# Matching a set band gap within crystals that contain cadmium

One candidate at a time, the band gap of 13 crystals that contain cadmium is calculated with PBE in GPAW until one comes to 0.908 eV, within 0.040 eV.

The mean nearest-neighbour distance of each candidate is known from previous calculations:

```
candidate	mean nearest-neighbour distance (Å)
CaCdC2O6 (R-3)	1.510
CdPbTeSe (Pmm2)	2.821
ZnCd3Se4 (P-43m)	2.567
Mg2CdSb2 (P-3m1)	2.921
LuCdGe (P6_3mc)	2.876
Zn3CdTe4 (Amm2)	2.693
BeCd3Se2S2 (P3m1)	2.445
ZnCd2Te2S (P3m1)	2.654
CdHgS2 (R3m)	2.574
LiCdAg2 (Heusler)	2.858
Sr2GaCdBi4 (I-4m2)	3.260
Cd2SnS3 (I4/mmm)	2.726
MgZnCdO3 (Cmc2_1)	2.029
```

For crystals that contain cadmium, previous results link a larger mean nearest-neighbour distance to a smaller band gap in most cases, which informs the next choice.

First calculated: BeCd3Se2S2, at 1.014 eV. Too high. The next choice is CdHgS2, whose mean nearest-neighbour distance is larger at 2.574 Å. It yields 0.189 eV. From the last two points, a linear estimate points to a mean nearest-neighbour distance of roughly 2.462 Å. ZnCd3Se4, with 2.567 Å, is the nearest candidate left. Its result is 0.619 eV. The search ended without a match. The wanted crystal should have a mean nearest-neighbour distance between 2.445 Å and 2.567 Å. None of the untried candidates lies in this interval. Closest: BeCd3Se2S2, with 1.014 eV.